Goal: a density of 3.530 g/cm³, with a tolerance of 0.200 g/cm³. Candidates: 9 crystals that contain nitrogen. Method: r2SCAN in VASP, one crystal per run. Candidates with their known mean atomic mass:

| candidate | mean atomic mass (u) |
|---|---|
| ZrTi2N3 (P2/m) | 38.2 |
| TiTaN2 (P3m1) | 64.2 |
| ScAlN2 (Pmn2_1) | 25.0 |
| SrHfN2 (R-3m) | 73.5 |
| CsN3 (P4/mmm) | 43.7 |
| ZrSiN2O (Cc) | 32.7 |
| Hf6Al2CN (C2/m) | 115.1 |
| YAl2N3 (P2_1/m) | 30.8 |
| Ga5As2P2N (R3m) | 57.4 |

Among crystals that contain nitrogen, those with a higher mean atomic mass mostly have a higher density, according to earlier results. The choice follows that.

Starting with YAl2N3 gives 4.750 g/cm³. Too high. A crystal with a lower mean atomic mass comes next: ScAlN2, at 25.0 u. It gives 3.480 g/cm³. That matches 3.530 g/cm³ within the tolerance, so this is the crystal.